For Nb2PdS6 (single layer), we vary the share of S replaced by Se until the lattice parameter b matches 18.747 Å to within 0.040 Å, calculated with PBE in Quantum ESPRESSO 7.5. The accessible settings are restricted to 0, 16.7, 50, 83.3 and 100 %.

The first run, at 0 %, gives 18.269 Å. The opening run at the edge of the range produced a value that is too low. With one side excluded, the search continues at 50 %, which yields 18.618 Å. The last two results, joined by a straight line, meet the target at roughly 68 %. At 83.3 %, the nearest setting, the calculation yields 18.830 Å. Between the neighbouring settings 50 % and 83.3 %, the results enclose the target of 18.747 Å without either falling inside the tolerance. The best available value is 18.830 Å, obtained with 83.3 %. Interpolating linearly, the target would be reached at about 70 %.